Problem: from 8 crystals of space group P312, find a crystal with an elastic constant C33 of 144.97 GPa (tolerance 6.00 GPa). The elastic constant C33 is computed with r2SCAN in the unnamed code for one candidate at a time. Earlier calculations have already determined the mean nearest-neighbour distance of each candidate. These values are listed here.

| candidate | mean nearest-neighbour distance (Å) |
|---|---|
| TiAl10W | 2.76 |
| SrMnTeO6 | 1.98 |
| TaAl10W | 2.75 |
| SrMnSeO6 | 1.89 |
| SrMnSO6 | 1.79 |
| SrMnWO6 | 1.97 |
| Al10WMo | 2.74 |
| NbAl10W | 2.76 |

Among crystals of space group P312, earlier results show a common trend: the larger the mean nearest-neighbour distance, the higher the elastic constant C33, in most cases. This trend directs the search.

First, TaAl10W is calculated, with an elastic constant C33 of 283.56 GPa.

A candidate with a smaller mean nearest-neighbour distance should bring the value down. The next one is SrMnSeO6, whose mean nearest-neighbour distance is 1.89 Å, and it gives 147.86 GPa.

Since this value is within the tolerance of the target, the crystal is the one sought, found after two runs.